# Search among crystals of space group P6_3/mmc for a crystal with a prescribed minimum direct gap

Among 15 crystals of space group P6_3/mmc, one with a minimum direct gap of 4.049 eV, within 0.200 eV, was sought. The minimum direct gap was calculated for one candidate at a time with VASP at the HSE06 level. Structural relaxation had been performed with r2SCAN before the calculations reported here.

The following table lists the candidates together with their known mean atomic mass.

| candidate | mean atomic mass (u) |
|---|---|
| MgMoN2 | 37.07 |
| SrIn2As2 | 93.42 |
| MgSe2 | 60.75 |
| MgS2 | 29.48 |
| ScAlO3 | 23.99 |
| Mg4ScAlO7 | 21.63 |
| LiGaO2 | 27.17 |
| YCuO2 | 46.11 |
| CaHfO3 | 53.31 |
| SrAl2P2 | 40.71 |
| BaCuSb | 107.55 |
| NaTaO2 | 58.98 |
| AlAgSe2 | 73.20 |
| SnTe | 123.16 |
| AlCuO2 | 30.63 |

In earlier results for crystals of space group P6_3/mmc, candidates with a higher mean atomic mass mostly showed a smaller minimum direct gap. The search is directed accordingly. The first candidate was SnTe, for which a minimum direct gap of 0.762 eV was obtained. Since the last result was too low, a candidate with a lower mean atomic mass was taken. For AlAgSe2 (73.20 u), 1.963 eV was obtained. The value falls short of the target. Accordingly, MgMoN2, whose mean atomic mass is lower at 37.07 u, was calculated next and yielded 2.389 eV. A result below the target was obtained, so Mg4ScAlO7 was selected, having a lower mean atomic mass of 21.63 u. The calculation gave 5.156 eV. A linear estimate from the last two results indicated a mean atomic mass of about 27.81 u. The nearest remaining candidate, LiGaO2 (27.17 u), yielded 4.551 eV. The value exceeds the target. Accordingly, AlCuO2, whose mean atomic mass is higher at 30.63 u, was calculated next and yielded 3.979 eV. This crystal meets the tolerance and is recorded as the result of the search, which required six runs.